## A target maximum atomic spin moment among films that contain platinum

The task is to find, among 11 films that contain platinum, a crystal whose maximum atomic spin moment is 0.822 μB to within 0.200 μB. Candidates are computed one by one with PBEsol in FLEUR. Earlier calculations give the following values of density of states near the Fermi level for the candidates.

| candidate | crystal structure | film | DOS within 0.2 eV of the Fermi level (states/eV per atom) |
|---|---|---|---|
| FePt(110) | – | 8 Å, Fe at the surface | 1.106 |
| Co3Pt(111) | Cu3Au type | 4.2 Å | 1.037 |
| Fe6NiPt(111) | – | 8 Å, Ni at the surface | 1.262 |
| Co2PtIr(001) | – | 9 Å, Ir at the surface | 1.401 |
| Ni3Cu2Pt(11-20) | – | 7 Å, Pt at the surface | 1.298 |
| Ni3Pt(111) | Cu3Au type | 4.2 Å | 1.725 |
| CoNiPt(0001) | – | 12 Å, Pt at the surface | 1.132 |
| GdZrPt6(111) | – | 9 Å, Zr at the surface | 0.926 |
| GdScPt6(111) | – | 9 Å, Sc at the surface | 0.966 |
| Fe3Pt(111) | – | 8 Å, Pt at the surface | 1.219 |
| Zn2Co3Pt15(111) | – | 11 Å, Zn at the surface | 1.286 |

In earlier results for films that contain platinum, candidates with a higher density of states near the Fermi level have mostly had a smaller maximum atomic spin moment, which points the search in a useful direction.

We start with Zn2Co3Pt15(111), whose maximum atomic spin moment comes out as 1.997 μB. That is too high, so next we take a crystal with a higher density of states near the Fermi level: Co2PtIr(001), whose density of states near the Fermi level is 1.401 states/eV per atom. It gives 1.819 μB. Too high. The next candidate, Ni3Pt(111), has a higher density of states near the Fermi level (1.725 states/eV per atom) and gives 0.787 μB. This is the crystal we were looking for, and the search ends here.